**Finding the strain along [100] under uniaxial stress at which MgZn3O4 (Pmm2) reaches a given transverse strain**

The task is to determine at which strain along [100] under uniaxial stress the transverse strain of MgZn3O4 (Pmm2) comes to -0.553 % within 0.060 %. Each run is a PBE calculation in VASP. Runs are available only at -1.6, -0.8, +0.8 and +1.6 %, and no intermediate settings may be used.

We begin at -0.8 % and obtain 0.281 %. So far the value is too high. Since a crystal that is stretched in one direction usually shrinks across it, the next setting should lie on the side that corrects this, and we therefore try +0.8 %, which gives -0.282 %.

Drawing a straight line through the last two results, we expect the target near +1.57 %. We therefore run at +1.6 %, the closest setting available, and obtain -0.574 %. So +1.6 % is the answer, with a value of -0.574 %, reached after three runs.